# Required biaxial strain in the (010) plane for a given density of Fe3RuW2 (Ama2)

This memo records a search for the biaxial strain in the (010) plane at which Fe3RuW2 (Ama2) reaches a density of 13.78 g/cm³, give or take 0.01 g/cm³. All runs use MACE-MPA-0 in MACE. I can run the calculation at -1, -0.5, 0, +0.5 and +1 % and at no other setting.

Starting point: +1 %, with a result of 13.56 g/cm³.

Status: the value is too low. From physics, stretching a crystal usually lowers its density. I therefore ran +0.5 % next, which returned 13.64 g/cm³.

From the last two runs, a linear estimate points to about -0.37 %, so I chose -0.5 % as the nearest available setting. It gives 13.78 g/cm³.

The result is within tolerance of the target, so no further runs are needed. Total: three runs.

For reference, I have collected all runs in the table that follows, in the order in which they were made.

```
strain (%),density (g/cm³)
1,13.56
0.5,13.64
-0.5,13.78
```